I search 11 crystals that contain tantalum for a minimum direct gap of 2.2 eV ± 0.1 eV, calculating one candidate after another with rSCAN in GPAW. The geometries come from an earlier relaxation with PBEsol. The table shows the mean atomic mass, which is known for all candidates.

| candidate | structure | mean atomic mass (u) |
|---|---|---|
| ScTaO4 | P-4m2 | 48.3 |
| TaCu3Te4 | P-43m | 110.2 |
| TaNbN2 | Pc | 75.5 |
| Li2TaNbO6 | Amm2 | 38.4 |
| NaLiTa2O6 | R3 | 48.8 |
| TaCu3Se4 | P-43m | 85.9 |
| TaGaC2 | P6_3mc | 68.7 |
| LuScTa2O8 | P2 | 59.2 |
| KLiTa2O6 | R3 | 50.4 |
| TaCu3S4 | P-43m | 62.5 |
| YTaO4 | P-4m2 | 55.6 |

I rely on a trend from earlier results for crystals that contain tantalum: those whose mean atomic mass is higher mostly have a minimum direct gap that is smaller. My first run is for KLiTa2O6. The minimum direct gap is 5.1 eV. The result is above the target. Next is TaCu3Se4, whose mean atomic mass is higher at 85.9 u. It gives 2.2 eV. It matches the target of 2.2 eV, and I stop after two runs.